Tuning the mean nearest-neighbour distance of MnZnTe2 (P4/mmm) by biaxial strain in the (010) plane

The biaxial strain in the (010) plane giving a mean nearest-neighbour distance of 2.881 Å ± 0.001 Å for MnZnTe2 (P4/mmm) is sought. Runs are made with SevenNet-l3i5 in SevenNet. Calculations can be carried out at 0, +0.75, +1.5 and +2.25 % and at no other settings.

The search begins at 0 %, which gives 2.873 Å. Result so far: too low. It is known that stretching a crystal usually moves its atoms apart. Accordingly, +0.75 % was run next and gave 2.877 Å. By a straight line through the two latest results, the target lies at about +1.50 %. The run at +1.5 %, nearest to it, gives 2.881 Å. The result lies within the tolerance of the target, so the search was ended after three runs.